Mg3TeSeS (P3m1): finding the strain along [11-20] under uniaxial stress that gives the wanted uniaxial stress

We calculate the uniaxial stress of Mg3TeSeS (P3m1) with PBE in VASP 6.6.1 at several values of the strain along [11-20] under uniaxial stress, and stop when it reaches -0.25 GPa within 0.04 GPa. We restrict the search to -1, -0.5, +0.5 and +1 %, since the setup allows runs at these settings only.

We start at +0.5 % and get 0.22 GPa. The result so far is too high. Since more stretching needs more tensile stress, the search moves to -0.5 %, which gives -0.23 GPa. This lies within the tolerance, and the search closes after two runs.